Which of 12 crystals of four elements has a minimum direct gap of 1.21 eV, within 0.10 eV? Calculations with DD-r2SCANH in the unnamed code are run for one candidate at a time. The atomic positions and cell shapes had been optimised with HSE06 in advance.

The table below lists the candidates together with their mean atomic mass, which is already known.

\begin{tabular}{lrr}
\hline
candidate & structure & mean atomic mass (u) \\
\hline
Cd2Ge2AsP3 & C2 & 67.24 \\
LiAgB2Te4 & I-4 & 80.85 \\
Zr4PdPt3Ge4 & P-43m & 112.26 \\
Ti4PdPt3Ge4 & P-43m & 97.80 \\
Hf4PdPt3Ge4 & P-43m & 141.34 \\
LiAgB2S4 & I-4 & 33.08 \\
Cd2Si2AsP3 & C2 & 56.10 \\
Mg2AlCuSe4 & I-42m & 56.88 \\
InCu2BS4 & I-4 & 47.62 \\
Li2InBS4 & I-4 & 33.47 \\
LiAgB2Se4 & I-4 & 56.54 \\
InAgGeSe4 & I-4 & 87.31 \\
\hline
\end{tabular}

Among crystals of four elements, a higher mean atomic mass mostly goes with a smaller value of the minimum direct gap, according to earlier results. The search uses this relation. The first candidate is Ti4PdPt3Ge4. Its minimum direct gap comes out as 1.32 eV. The result is above the target. Moving to a higher mean atomic mass leads to Zr4PdPt3Ge4, whose mean atomic mass is 112.26 u. The calculation gives 1.33 eV. With Zr4PdPt3Ge4, the value moved away from the target instead of toward it. The mean atomic mass does not account for everything. The search is continued. Since the result is too high, a candidate with a higher mean atomic mass is chosen. Hf4PdPt3Ge4 has a mean atomic mass of 141.34 u and gives 1.25 eV. This crystal is therefore the one sought, and the search ends.